Out of 10 crystals that contain aluminium, I wanted one whose formation energy came to 0.1808 eV/atom within 0.0300 eV/atom. I ran r2SCAN calculations in GPAW 26.7.0, one candidate after another. I started from the mean nearest-neighbour distance values that earlier calculations had produced for the candidates:

| candidate | mean nearest-neighbour distance (Å) |
|---|---|
| Al3InSbP3 (Pmm2) | 2.45 |
| YAl3N4 (Pm-3m) | 2.18 |
| Al5Mo (P6_322) | 2.74 |
| Al3Ge (P6_3/mmc) | 2.83 |
| AlCu2Pt (Heusler) | 2.58 |
| AlGaInBiSb4 (I-4) | 2.75 |
| AlP (P4_2/mnm) | 2.36 |
| Al2CuAsSe2 (I-4m2) | 2.43 |
| AlAgTe2 (P-42_1m) | 2.78 |
| Al3NiPt (P3m1) | 2.47 |

Earlier results for crystals that contain aluminium showed that those with a larger mean nearest-neighbour distance mostly had a higher formation energy, so I used that to guide the choice.

The first candidate was Al3NiPt, and its formation energy came out as -0.8394 eV/atom. Since the value was too low, I went for Al3Ge, with a larger mean nearest-neighbour distance of 2.83 Å. It came out at 0.1850 eV/atom. The result was within the tolerance, so the search among the crystals ended here after two runs.